# Crystals that contain calcium: identification of a crystal with a specified mean nearest-neighbour distance

Target: a mean nearest-neighbour distance of 3.214 Å within 0.030 Å, among 10 crystals that contain calcium. Each candidate was calculated individually with PBE using GPAW. The candidates and their known values of mean atomic mass are given in the table below.

```
candidate,mean atomic mass (u)
CaZrIr6Si4 (P6/mmm),116
CaMg4Hf (P-6m2),53
CaZn6CdS8 (P-42m),50
CaLi4CdSn2 (R-3m),52
BaCaF4 (R-3m),42
Ca3SbP (Pmm2),55
CaSnTe2 (P4/mmm),103
Ca2ZrPbO6 (P4/mmm),47
CaTi2PbO6 (I4mm),44
Ca4Si6BC (R3),29
```

For crystals that contain calcium, earlier results indicate that the mean nearest-neighbour distance tends to be larger when the mean atomic mass is higher. This was used to select the next candidate.

For BaCaF4, the first candidate, the calculated mean nearest-neighbour distance is 2.450 Å. The result is too low. The next candidate, CaSnTe2, has a higher mean atomic mass (103 u) and gives 3.199 Å. This crystal is the one sought, and the search ends after two runs.